## Searching among crystals that contain lanthanum for a prescribed shear modulus

The question is which of 11 crystals that contain lanthanum has a shear modulus of 16 GPa, to within 1 GPa. The shear modulus is calculated for one candidate at a time with the unnamed code at the PBE+D3(BJ) level. The formation energy of every candidate is already known from previous calculations. The values are as follows.

```
candidate,structure,formation energy (eV/atom)
LaYGeI2,P2/m,-1.4505
LaYI2O2,Imma,-2.9586
LaY3I4O4,I4mm,-2.9472
La4Te3S3,R3m,-1.7542
LaBiI2O2,P4mm,-2.0630
La2I3Cl3,Amm2,-2.2035
Ba2LaNbO6,C2/m,-3.0948
LaBiTe2O,P4/nmm,-1.5640
La3YI4O4,I4mm,-2.9713
LaY3Ge2I4,Pm,-1.4528
La3YGe2I4,Pm,-1.4561
```

In earlier results for crystals that contain lanthanum, the formation energies and shear moduli have mostly moved in opposite directions, a higher formation energy usually meaning a lower shear modulus. The selection follows this pattern.

For LaBiTe2O, the first crystal calculated, the shear modulus is 20 GPa. To lower the result, a candidate with a higher formation energy is needed, and LaYGeI2 (-1.4505 eV/atom) is calculated next, giving 15 GPa. This crystal therefore meets the requirement, and the search is complete.